### Finding the share of Ni replaced by Ir that gives NiSi2 (fluorite) a chosen mean nearest-neighbour distance

At what share of Ni replaced by Ir does the mean nearest-neighbour distance of NiSi2 (fluorite) come to 2.3422 Å, within 0.0030 Å? I answered this with PET-OMAD-S calculations in UPET. In practice, runs were possible at the following settings and no others: 0, 25, 50, 75 and 100 %.

I started at 100 %, which gives 2.4562 Å. The first run used the setting at one end of the available range, and the value it gave was too high. This meant that only the settings on one side of it were left to try, so the next run used 75 %, which gave 2.3728 Å. Since the last step did not go far enough, the next run was at 50 %, further on. The result is 2.3657 Å.

The change was in the right direction but too small, so a run was made further along at 25 %, giving 2.3518 Å. A linear estimate based on the last two runs gives about 8 %. The nearest available setting is 0 %, and there the result is 2.3359 Å. The search found no setting within the tolerance. The results for 0 % and 25 %, which are neighbours, lie on either side of the target of 2.3422 Å. Of these, 0 % is closer, with 2.3359 Å. By linear interpolation, the target would be reached at about 10 %.